## Finding the strain along [010] under uniaxial stress that gives AlGa2InAs4 (Pm) the required band gap

The question is at which strain along [010] under uniaxial stress the band gap of AlGa2InAs4 (Pm) reaches 1.260 eV, within 0.007 eV. We answer it with HSE06@PBE calculations in GPAW. Structural relaxation was done separately, with PBEsol, ahead of the calculations reported here. Keep in mind that the calculations are available at 0, +0.8, +1.6 and +2.4 % and at no other settings.

At 0 %, the result is 1.283 eV. Starting from an extreme setting, the first result was too high. Settings on that side are exhausted by definition, so we move inward to +1.6 %. The result there is 1.204 eV. A linear estimate from the last two runs puts the target near +0.47 %. We run at +0.8 %, the closest available setting, and get 1.256 eV. That meets the target within the tolerance, which ends the search after three runs.